The aim here is to find the biaxial strain in the (100) plane at which the volume per atom of Zr3Ru2WSi3 (Amm2) reaches 16.57 Å³, within 0.01 Å³. Calculations with PBE in SIESTA provide the answer. Because runs can only be performed at 0, +0.5, +1 and +1.5 %, the question comes down to choosing among these settings.

Starting at 0 %, the calculation returns 16.34 Å³. So far the result is too low. Physics offers a guide here: stretching a crystal usually gives it more volume. Following that hint, the next run uses +1 % and yields 16.49 Å³. A straight line through the last two runs reaches the target at about +1.53 %. The nearest available setting is +1.5 %, which gives 16.56 Å³. The result sits close enough to the target to count as a hit, and the search finishes after three runs.